Searching films that contain magnesium for a target minimum direct gap

Which of 13 films that contain magnesium has a minimum direct gap of 4.7 eV, within 0.1 eV? We calculate the minimum direct gap with PBEsol in VASP, one candidate at a time.

From earlier calculations, the candidates have the following mean nearest-neighbour distances:

| candidate | crystal structure | film | mean nearest-neighbour distance (Å) |
|---|---|---|---|
| Mg2Zn5Cd3O10(11-20) | – | 8 Å, Mg at the surface | 1.9622 |
| MgSiO3(100) | – | 12 Å, O at the surface | 1.7111 |
| MgZn3CdS5(11-20) | R3m | 5.8 Å | 2.3035 |
| MgZnHgTe3(11-20) | P3m1 | 4.5 Å | 2.6521 |
| Mg2BeSi3N6(110) | – | 10 Å, Be at the surface | 1.7638 |
| Mg3Hg2SeS4(11-20) | R3m | 4.1 Å | 2.4125 |
| MgBeSe2(11-20) | P3m1 | 7.8 Å | 2.2720 |
| MgTa2O6(100) | P4_2/mnm | 4.7 Å | 1.8833 |
| MgSe(11-20) | wurtzite | 8.4 Å | 2.5157 |
| Mg2PCl(11-20) | P-6m2 | 9.0 Å | 2.5685 |
| Mg2Ge(111) | antifluorite | 3.7 Å | 2.7116 |
| MgCdS2(11-20) | P3m1 | 8.2 Å | 2.4184 |
| MgSiN2(110) | I-42d | 9.8 Å | 1.7992 |

For films that contain magnesium, earlier results link a larger mean nearest-neighbour distance to a smaller minimum direct gap in most cases. The search uses this to pick candidates.

We start with Mg2Zn5Cd3O10(11-20). Its minimum direct gap comes out as 1.1 eV. Since the value is too low, we choose Mg2BeSi3N6(110), whose mean nearest-neighbour distance is smaller at 1.7638 Å. Its result is 2.8 eV. That is too low, so the next candidate has a smaller mean nearest-neighbour distance: MgSiO3(100), at 1.7111 Å. It gives 4.7 eV. This crystal meets the target of 4.7 eV. The search ends after three runs.